The biaxial strain in the (0001) plane at which the volume per atom of SrCu4As2 (R-3m) reaches 16.639 Å³, within 0.030 Å³, is sought by calculations with MACE-MPA-0 in MACE 0.3.16. No settings other than -3, -2, -1 and 0 % can be used for runs.

At -2 %, a value of 16.834 Å³ is obtained in the first run. Because stretching a crystal usually gives it more volume, and the value so far is too high, the search was moved to -3 %. A value of 16.638 Å³ was found. This lies within the tolerance of the target, and the search is stopped here.